## Search for the pressure that yields a specified lattice parameter c in LaCu2 (P6/mmm)

The pressure at which the lattice parameter c of LaCu2 (P6/mmm) reaches 3.6066 Å, within 0.0070 Å, is determined from calculations with PBEsol in SIESTA. The set of settings for which runs are possible is limited to 0, 1.5, 3, 4.5 and 6 GPa.

At 0 GPa, a value of 3.7457 Å is obtained.

Because pressure usually shortens the lattice parameters, and the current value is too high, the search was moved to 1.5 GPa. There, 3.7047 Å was obtained.

The last two runs define a straight line that meets the target near 5.1 GPa. The closest setting that can be used is 4.5 GPa, which gives 3.6382 Å.

The straight line through the two latest values crosses the target at roughly 5.9 GPa. Accordingly, 6 GPa is chosen as the nearest available setting, and 3.6060 Å is obtained.

This result meets the target within the tolerance. The search was accordingly concluded, four runs having been made in all.